Lattice parameter a of Al2AgSn2Sb (P-6m2) as a function of pressure

Sought: the pressure that gives Al2AgSn2Sb (P-6m2) a lattice parameter a of 4.85 Å ± 0.01 Å. Method: PBE. Program: VASP. Calculations are available only at 0, 1.5, 3 and 6 GPa.

At 0 GPa, the calculation yields 4.98 Å. It is known that pressure usually shortens the lattice parameters. As the value so far is too high, the search continued with 1.5 GPa. The result was 4.94 Å. A straight line through the last two runs reaches the target at about 4.9 GPa. The nearest available setting is 6 GPa, which gives 4.85 Å. This is within the tolerance of the target, and the search ends.